Identification of a crystal with a prescribed minimum direct gap among crystals of space group I-42m that contain selenium

Among 11 crystals of space group I-42m that contain selenium, a crystal with a minimum direct gap of 1.4 eV within 0.1 eV is sought. The candidates are calculated one after another with PBE in GPAW 26.7.0.

As a starting point, the volume per atom of each candidate, as determined in earlier calculations, is shown below.

```
candidate   volume per atom (Å³)
Zr3HfSe8                    24.3
CaIn2Se4                    32.9
Zn2GaCuSe4                  23.2
BaLi2SnSe4                  27.8
Zr2HfTiSe8                  23.9
Rb3NbSe4                    46.9
GaHgSe2                     25.8
ScZn2CuSe4                  24.2
Zn2InCuSe4                  24.5
Rb3TaSe4                    46.9
Rb3VSe4                     45.0
```

Earlier results indicate that, within crystals of space group I-42m that contain selenium, the minimum direct gap mostly rises with the volume per atom: those with a larger volume per atom have a larger minimum direct gap. The search was directed on this basis. The first crystal examined is Zr2HfTiSe8, and its minimum direct gap is 0.3 eV. The result lies below the target. Accordingly, Rb3VSe4, whose volume per atom of 45.0 Å³ is larger, is calculated next and gives 1.3 eV. This crystal is therefore the one that was sought, and the search was concluded after two runs.